Using PBEsol in VASP 6.6.1, the density is calculated for one candidate after another, in order to find which of 9 crystals of space group I4mm reaches 7.88 g/cm³ within 0.20 g/cm³. The candidates are listed below together with their known mean atomic mass.

```
candidate,mean atomic mass (u)
Ca4AsPO,40.32
Cd2SnSe2S,88.92
ZrPtPb3O7,84.99
Li4ZrTi3,32.82
SnPbSO2,77.99
CoPtRuSi6,58.18
GdAl3Cu,60.35
GdAl3Ni,59.38
ZrHfVN3,60.45
```

Since earlier results for crystals of space group I4mm show that a higher mean atomic mass mostly accompanies a higher density, this relation serves as a guide in choosing among the candidates.

The search begins with GdAl3Ni. Its density is calculated to be 5.57 g/cm³. Since the value is too low, a candidate with a higher mean atomic mass is chosen, namely ZrPtPb3O7 (84.99 u). The calculation gives 9.81 g/cm³. The last two results, joined by a straight line, point to a mean atomic mass of about 73.33 u. The nearest candidate left is SnPbSO2 (77.99 u), which gives 7.77 g/cm³. This crystal is therefore the one sought, and the search ends.